At which share of Nb replaced by V does the formation energy of TaNbN2 (P-6) reach -1.3076 eV/atom, to within 0.0060 eV/atom? Calculations with PBE in SIESTA 5.4.2 are used to find out. Only the settings 0, 33.3, 66.7 and 100 % are available for calculation.

Starting at 33.3 %, we obtain -1.3200 eV/atom. That is too low, and one run does not show which way to go, so a second run is made at 0 %. It gives -1.3711 eV/atom.

The direction was wrong, so we try 66.7 %, on the opposite side. The result is -1.2883 eV/atom. The search ends without a setting that fits. Between 33.3 % and 66.7 %, which sit next to each other among the available settings, the results bracket -1.3076 eV/atom but both miss the tolerance. The nearer one is 33.3 %, giving -1.3200 eV/atom, and a straight-line estimate places the target at about 46 %.

Taken together, the runs form the table below, arranged in the order in which they were made.

| share replaced (%) | formation energy (eV/atom) |
|---|---|
| 33.3 | -1.3200 |
| 0 | -1.3711 |
| 66.7 | -1.2883 |